The task was to find the biaxial strain in the (001) plane that brought the mean nearest-neighbour distance of Zr2HfTiO8 (Cmm2) to 2.0272 Å, within 0.0008 Å. Calculations were done with PET-MAD-S 1.6+D3(BJ) in UPET. Runs were possible only at 0, +0.8, +1.6 and +2.4 %.

A first run at 0 % gave 2.0174 Å. Because stretching a crystal usually moves its atoms apart, and the value so far was too low, we moved to +0.8 %. It gave 2.0226 Å.

A linear estimate from the last two runs put the target near +1.51 %, so we ran at +1.6 %, the closest setting available. It gave 2.0277 Å. It was within the tolerance, so the search stopped there.